**The strain along [0001] under uniaxial stress at which Mg2SiSnO6 (R3) reaches a chosen mean nearest-neighbour distance**

At which strain along [0001] under uniaxial stress does the mean nearest-neighbour distance of Mg2SiSnO6 (R3) reach 1.890 Å, within 0.001 Å? Calculations with MACE-MPA-0+D3(BJ) in MACE 0.3.16 answer this. Keep in mind that the crystal can be computed at 0, +1.2, +2.4 and +3.6 % only.

Starting at +3.6 %, we obtain 1.899 Å. The value so far is too high. Since stretching a crystal usually moves its atoms apart, the next setting to try is +1.2 %, which gives 1.893 Å. From a straight line through the two latest points, the target should be near 0.0 %. At 0 %, the nearest possible setting, we get 1.890 Å. This meets the target of 1.890 Å within the tolerance, and the search ends.